At which thickness of a film with (110) faces does the net spin moment per atom of MnGa (P4/mmm) reach 1.70 μB, within 0.02 μB? PBEsol calculations in SIESTA 5.4.2 are used to find out. Before these calculations, the structures were relaxed with PBE. Runs are restricted to 3.8, 7.7, 11.5 and 15.3 Å, with no intermediate settings possible.

At 11.5 Å, the first calculation yields 1.43 μB. This is too low, and one run does not show which way to go. A second run at 15.3 Å gives 1.38 μB.

Since the value moved away from the target, the search turns to the other side, at 7.7 Å, which gives 1.46 μB. The direction is right, so the search continues further, to 3.8 Å, and obtains 1.71 μB. That matches the target of 1.70 μB within the tolerance, and the search stops here.